The task is to find the strain along [010] under uniaxial stress at which the volume per atom of Y2TaNbO8 (P2) reaches 12.76 Å³, within 0.02 Å³. PBE calculations in VASP provide the answer. The available runs cover -3, -1.5, 0, +1.5 and +3 % and no settings in between.

A first calculation at 0 % returns 12.52 Å³. The current result is too low, and stretching a crystal usually gives it more volume. The search therefore tries +1.5 % next and obtains 12.63 Å³.

The straight line through the two latest runs hits the target at about +3.3 %. We take +3 %, the nearest setting, and obtain 12.75 Å³. The result lies within the tolerance, which ends the search after three runs.